# Screening sheets that contain zirconium by work function

Which of 13 sheets that contain zirconium has a work function of 5.12 eV, within 0.04 eV? The work function is calculated with LDA in SIESTA for one candidate at a time. Values of the mean nearest-neighbour distance for all candidates are available from earlier calculations and appear below.

| candidate | form | mean nearest-neighbour distance (Å) |
|---|---|---|
| ZrWTe4 | single layer | 2.77 |
| ZrTiTe4 | 3 layers | 2.78 |
| ZrSnTe3S | single layer | 2.74 |
| ZrSiTe | single layer | 2.75 |
| ZrTeSe | single layer | 2.73 |
| ZrTiSnSe6 | single layer | 2.59 |
| ZrSnSe4 | single layer | 2.69 |
| ZrHfSnSe6 | single layer | 2.66 |
| ZrNbSnSe6 | single layer | 2.62 |
| ZrSnSe2S2 | single layer | 2.57 |
| ZrSnTe4 | single layer | 2.88 |
| ZrTaSe4 | single layer | 2.60 |
| ZrSnTe2Se2 | 2 layers | 2.77 |

For sheets that contain zirconium, earlier results indicate that the work function is mostly smaller where the mean nearest-neighbour distance is larger. The search uses this as a guide.

1. The search starts with ZrHfSnSe6, which gives 5.91 eV.
2. Next, because the value is too high, comes ZrTiTe4, whose mean nearest-neighbour distance of 2.78 Å is larger. Its result is 5.11 eV.

The crystal thus meets the target within the tolerance, and the search ended.